### Dependence of the density of SnO2 (Pa-3) on biaxial strain in the (111) plane

The question addressed here is at which biaxial strain in the (111) plane the density of SnO2 (Pa-3) reaches 7.320 g/cm³, within 0.020 g/cm³. It is answered by CHGNet 0.3.0 calculations in the chgnet package. The available runs are restricted to -2, -1, 0, +1 and +2 %, and no intermediate settings can be computed.

The search begins at -2 %, where the value is 7.396 g/cm³. The current value is too high. It is known that stretching a crystal usually lowers its density. The search therefore moves to -1 %, which yields 7.317 g/cm³. Since this is within the tolerance, the search terminates here, having required two runs.